Matching a required effective electron mass within a set of crystals that contain aluminium

Among 9 crystals that contain aluminium, one is sought whose effective electron mass equals 0.302 mₑ within 0.020 mₑ. The candidates are calculated one after the other with PBE in VASP 6.6.1.

The table below lists the band gap of each candidate, as obtained in earlier calculations.

| candidate | band gap (eV) |
|---|---|
| ScAl3In4N8 (Cm) | 1.0 |
| Al3As2P (C222) | 1.3 |
| MgAl2In2CdS8 (Imm2) | 1.9 |
| LaSc2AlO6 (R3) | 4.2 |
| AlGa3In2P6 (C2) | 1.3 |
| GaAlSb2 (Pmn2_1) | 0.4 |
| Al3GaSbAs3 (R3m) | 0.6 |
| AlGa4In3N8 (R-3m) | 0.5 |
| Y3ScAl6In2N12 (P31m) | 1.8 |

Since earlier results for crystals that contain aluminium show that a larger band gap mostly accompanies a larger effective electron mass, this relation serves as a guide in choosing among the candidates.

For Al3GaSbAs3, the first candidate, the calculation gives 0.076 mₑ.

Since the value is too low, a candidate with a larger band gap is chosen, namely Al3As2P (1.3 eV). The calculation gives 0.310 mₑ.

This crystal therefore satisfies the condition, and the search ends after two runs.